The task is to find, among 13 crystals of space group C222_1, one whose mean nearest-neighbour distance is 2.4261 Å, within 0.0040 Å. Candidates are calculated one after another with GFN1-xTB in tblite.

The mean atomic masses of all candidates are available beforehand and listed here:

```json
[
  {"candidate": "Si2Ge3Sn", "mean atomic mass (u)": 65.46},
  {"candidate": "Ga3AsP2", "mean atomic mass (u)": 57.67},
  {"candidate": "Si4GeSn", "mean atomic mass (u)": 50.61},
  {"candidate": "Al3AsP2", "mean atomic mass (u)": 36.30},
  {"candidate": "AlGa2AsP2", "mean atomic mass (u)": 50.55},
  {"candidate": "Si3GeSnC5", "mean atomic mass (u)": 33.56},
  {"candidate": "AlGaIn3P5", "mean atomic mass (u)": 59.60},
  {"candidate": "AlGa2P3", "mean atomic mass (u)": 43.23},
  {"candidate": "Al3As2P", "mean atomic mass (u)": 43.63},
  {"candidate": "In3AsP2", "mean atomic mass (u)": 80.22},
  {"candidate": "AlGaInP3", "mean atomic mass (u)": 50.74},
  {"candidate": "AlGa2As3", "mean atomic mass (u)": 65.20},
  {"candidate": "Ga2InAs3", "mean atomic mass (u)": 79.84}
]
```

Earlier results for crystals of space group C222_1 show that those with a higher mean atomic mass mostly have a larger mean nearest-neighbour distance. We use this to guide the choice. For Si2Ge3Sn, the first crystal calculated, the mean nearest-neighbour distance is 2.4758 Å. The value is above the target. A lower mean atomic mass is therefore sought, and AlGaIn3P5 (59.60 u) is calculated next, giving 2.4878 Å. The result for AlGaIn3P5 moved away from the target, against the rule of thumb, so the mean atomic mass is not all that counts. The search goes on. Since the value is too high, the search moves to a lower mean atomic mass. For AlGaInP3, with 50.74 u, 2.4245 Å is obtained. After three runs, AlGaInP3 turns out to meet the target, with a value of 2.4245 Å.